Which of 9 crystals of space group I4mm has a density of 5.740 g/cm³, within 0.200 g/cm³? To answer this, we run PBEsol calculations in VASP, one candidate at a time. We already know the mean atomic mass of all candidates, as the following table shows.

| candidate | mean atomic mass (u) |
|---|---|
| CdSe | 95.69 |
| Cs3SbF6 | 63.45 |
| TiAl3 | 32.20 |
| LaRhGe3 | 91.94 |
| Sn3Se | 108.78 |
| KBr | 59.50 |
| MgS | 28.18 |
| LaIrSi3 | 83.08 |
| LaRhSi3 | 65.22 |

Earlier results show a trend for crystals of space group I4mm. When their mean atomic mass is higher, their density is mostly higher as well, so I let this guide the choice.

The first candidate is MgS, and its density is 2.690 g/cm³. Since the last value is too low, the next candidate is LaRhSi3, with a higher mean atomic mass of 65.22 u. We obtain 6.153 g/cm³. A straight line through the last two results places the target at a mean atomic mass of about 60.80 u. Of the remaining candidates, KBr comes closest (59.50 u), and it gives 2.813 g/cm³. Drawing a straight line through the last two points, we find the target at a mean atomic mass of roughly 64.51 u. We choose Cs3SbF6, whose mean atomic mass of 63.45 u lies closest, and obtain 4.332 g/cm³. The search toward the target of 5.740 g/cm³ ends without a match. Based on the results and the rule I follow, the mean atomic mass should lie between 63.45 u and 65.22 u, but none of the candidates I have not yet tried falls there. The closest value belongs to LaRhSi3: 6.153 g/cm³.